# A search among crystals of space group Cccm for a target density

Calculations with PBE in VASP 6.6.1 are used to find, among 9 crystals of space group Cccm, a crystal with a density of 6.833 g/cm³, within 0.100 g/cm³. The candidates are treated one at a time. For all candidates, the mean atomic mass is known in advance and is given below.

| candidate | mean atomic mass (u) |
|---|---|
| SnBi2Te4 | 150 |
| SrIn2S4 | 64 |
| YSc2AlN4 | 33 |
| ScGeSbTe4 | 107 |
| Y2ScInN4 | 49 |
| SrAl2S4 | 39 |
| ScInGeTe4 | 106 |
| Sc2GeTe4 | 96 |
| SrAl3Ga | 48 |

Earlier results for crystals of space group Cccm show that those with a higher mean atomic mass mostly also have a higher density. This tendency guides the choice of candidates here. Starting with SrAl2S4, the calculated density is 2.658 g/cm³. To raise the result, a candidate with a higher mean atomic mass is selected, namely SnBi2Te4 (150 u). It yields 6.884 g/cm³. With this result, the crystal sought has been found, the target of 6.833 g/cm³ having been met after two runs.